At which biaxial strain in the (0001) plane does the band gap of Ge2Sb2Te5 (P-3m1) reach 0.35 eV, within 0.01 eV? Calculations with rVV10 in VASP answer this. We can run at 0, +1, +2 and +3 % and at no other setting.

A first calculation at +2 % yields 0.28 eV.

This falls short of the target, but a single run cannot show the direction. At 0 %, the second run yields 0.35 eV.

That matches 0.35 eV within tolerance, so the search stops here, after two runs.